## Finding the pressure that gives PbClF (P4/nmm) a set lattice parameter c

The task: find the pressure that gives PbClF (P4/nmm) a lattice parameter c of 7.0671 Å, within 0.0080 Å. We calculate with PBEsol in CP2K. The runs exist for 0, 1, 2 and 4 GPa, and for no other settings.

The search starts at 0 GPa, with a result of 7.2211 Å.

Our current result is too high. Because pressure usually shortens the lattice parameters, we choose 2 GPa next. That run gives 7.1333 Å.

A straight line through the last two runs reaches the target at about 3.5 GPa. The nearest available setting is 4 GPa. It gives 7.0652 Å.

The result is within the tolerance, so no further run is needed.